Selection of a crystal by density of states near the Fermi level from crystals of four elements

The aim is to find which of 11 crystals of four elements has a density of states near the Fermi level of 0.448 states/eV per atom, within 0.010 states/eV per atom. The density of states near the Fermi level is calculated with r2SCAN in VASP 6.6.1, one candidate at a time. The calculations use structures relaxed with r2SCAN+rVV10. For all candidates, the mean atomic mass is known beforehand:

| candidate | structure | mean atomic mass (u) |
|---|---|---|
| Si4Ge2PbC3 | R3m | 50.08 |
| ZrSi3Ge2C2 | P3m1 | 43.10 |
| InBPN | Pmm2 | 42.65 |
| FeCoPCl | Pmm2 | 45.30 |
| AlBPN | Cm | 20.69 |
| AlSbAsP | R3m | 63.66 |
| GeSnI2O2 | P4mm | 79.52 |
| AlGa2SbN2 | P3m1 | 52.70 |
| GaBSbAs | R3m | 69.30 |
| ReSnTe2Se2 | Pm | 119.68 |
| HfSi3Ge2C2 | P3m1 | 54.00 |

Earlier results for crystals of four elements show that those with a higher mean atomic mass mostly have a higher density of states near the Fermi level, which guides the choice.

1. We start with AlSbAsP, which gives 0.316 states/eV per atom.
2. This is too low, so a crystal with a higher mean atomic mass is next: GeSnI2O2, at 79.52 u. It gives 0.339 states/eV per atom.
3. To raise the result, ReSnTe2Se2 is chosen for its higher mean atomic mass of 119.68 u. It gives 0.442 states/eV per atom.

This is within tolerance of the target, 0.448 states/eV per atom, so this crystal is the one sought. The search took three runs.